Calculations with MS-B86bl in VASP are used to find the biaxial strain in the (001) plane at which the minimum direct gap of HfO2 (Pnma) is 3.675 eV, within 0.006 eV. The available runs are restricted to -2.4, -1.2, 0, +1.2 and +2.4 %, and no intermediate settings can be computed.

The initial run is made at 0 % and yields 3.692 eV. This exceeds the target. To establish which way the value changes, a second run is made at +1.2 %, with the result 3.725 eV. As the previous step increased the distance from the target, the next run is made at −1.2 %, on the opposite side, with the result 3.663 eV. The target, 3.675 eV, lies between the results for −1.2 % and 0 %, which are neighbouring settings, but neither result is within the tolerance. The closest is −1.2 %, with 3.663 eV. A linear interpolation between the two results reaches the target at about −0.7 %.